At what strain along [110] under uniaxial stress does the uniaxial stress of TaMoC2 (P4/mmm) reach 10.74 GPa, within 1.00 GPa? We answer this with PET-MAD-S 1.6 calculations in UPET 0.3.1. Calculations can only be run at the following settings: -2, -1, +1 and +2 %.

The run at +1 % comes out at 5.29 GPa. At this stage the value is too low. Given that more stretching needs more tensile stress, the next setting is +2 %, at 10.15 GPa. That is within the tolerance of the target, so the search stops here.